The aim is a mean nearest-neighbour distance of 1.953 Å for GaInO3 (R-3), with a tolerance of 0.003 Å. The required pressure is located by a series of PBEsol calculations in SIESTA 5.4.2. The settings considered here are restricted to 0, 4, 8 and 16 GPa.

The search is begun at 0 GPa, where 2.003 Å is found. It is known that pressure usually brings the atoms closer together. With the current value too high, the calculation was therefore repeated at 8 GPa, which yielded 1.975 Å.

A linear estimate from the last two runs places the target near 14.3 GPa. The closest setting available is 16 GPa, and it yields 1.952 Å. This lies within the tolerance, and the search was concluded after three runs.